### ScInN2 (R-3m): volume per atom controlled by biaxial strain in the (10-10) plane

The volume per atom of ScInN2 (R-3m) is to be brought to 12.04 Å³, within 0.03 Å³, by varying the biaxial strain in the (10-10) plane. Each run is a PBEsol calculation in VASP. Only the settings 0, +1, +2 and +3 % are available for runs.

First run: 0 %, giving 11.88 Å³.

The result so far is too low. As stretching a crystal usually gives it more volume, the search moves to +2 %, which yields 12.22 Å³.

A linear estimate from the last two runs gives about +0.9 %. The next run uses the nearest setting, +1 %, and gives 12.05 Å³.

The target 12.04 Å³ is met within the tolerance, and the search ends.